The aim is to find the share of Mg replaced by Cu at which the volume per atom of MgO (rock salt) comes to 9.33 Å³, within 0.01 Å³, using PBEsol calculations in VASP 6.6.1. The accessible settings are limited to 0, 25, 50, 75 and 100 %, and no intermediate values can be run.

The first run, at 25 %, gives 9.25 Å³. This is too low, and one run does not show which way to go, so a second run is made at 75 %. It gives 9.15 Å³. Wrong direction. At 0 %, on the other side, the result is 9.33 Å³. The search is complete, since this value is within the tolerance.

Below, each run described above appears in the sequence in which it was performed.

| share replaced (%) | volume per atom (Å³) |
|---|---|
| 25 | 9.25 |
| 75 | 9.15 |
| 0 | 9.33 |